## Finding the pressure that gives ZnHgS2 (R3m) a desired maximum zone-centre phonon frequency without LO shift

We ask at which pressure the maximum zone-centre phonon frequency without LO shift of ZnHgS2 (R3m) reaches 334.8 cm⁻¹, within 2.0 cm⁻¹, and answer this with PBE calculations in SIESTA. Runs are available at 0, 2, 4 and 6 GPa and at no other settings.

Beginning at 0 GPa, we find 308.5 cm⁻¹. Because the first run was already at a limit of the range and came out too low, the remaining choices all fall on one side. 4 GPa was next in line and produced 336.1 cm⁻¹. This meets the target of 334.8 cm⁻¹ within the tolerance, which concludes the search.